Question: what strain along [001] under uniaxial stress gives GeSn2Te2Se (Cm) a mean nearest-neighbour distance of 2.900 Å, within 0.001 Å? The runs below use PBE as implemented in VASP. I can run calculations only at the following settings: -2.4, -1.6, -0.8 and 0 %.

I start at 0 % and obtain 2.917 Å. The value so far is too high. Since stretching a crystal usually moves its atoms apart, I moved to -1.6 %, which gives 2.900 Å. This meets the target within the tolerance, which ends the search after two runs.